## A wanted change in volume per atom among point defects in crystals that contain calcium

Target: a change in volume per atom of -1.9 %, within 0.3 %. Candidates: 11 point defects in crystals that contain calcium. I calculate them one by one with PBEsol, in GPAW.

The distance to the site's neighbours of every candidate is already known from earlier calculations. I list them here.

```
candidate	crystal structure	defect	mean distance to neighbours (Å)
CaF2	fluorite	S-doped, cell of 24 atoms	2.55
SrCaSn	Pnma	25% Y	3.61
CaGe2	P6_3mc	In-doped, cell of 24 atoms	2.64
CaLi2ZrAs4	P4mm	25% Mg	2.66
CaIn2Si2	P4mm	25% Mg	3.00
CaGaGe	P6_3/mmc	As-doped, cell of 36 atoms	2.59
Sr2Ca2SiGe	Pmn2_1	La-doped, cell of 24 atoms	3.03
CaCrF4	I4/mcm	Cl-doped, cell of 24 atoms	2.25
CaMnSi	P4/nmm	25% Al	2.49
Ca3VAs2C	P-6m2	Lu-doped, cell of 28 atoms	2.42
Ba2CaWS6	I4/m	La-doped, cell of 30 atoms	3.14
```

Previous results for point defects in crystals that contain calcium link distance to the site's neighbours and change in volume per atom. Those with a larger distance to the site's neighbours mostly have a smaller change in volume per atom, and I choose on that basis.

Cl-doped CaCrF4 comes first. It gives 4.8 %. That is above the target. Next is La-doped Sr2Ca2SiGe, with a larger distance to the site's neighbours of 3.03 Å. Result: 0.4 %. Too high. Moving to a larger distance to the site's neighbours, the next choice is La-doped Ba2CaWS6 (3.14 Å), which yields -1.9 %. That matches -1.9 %, so the search ends here.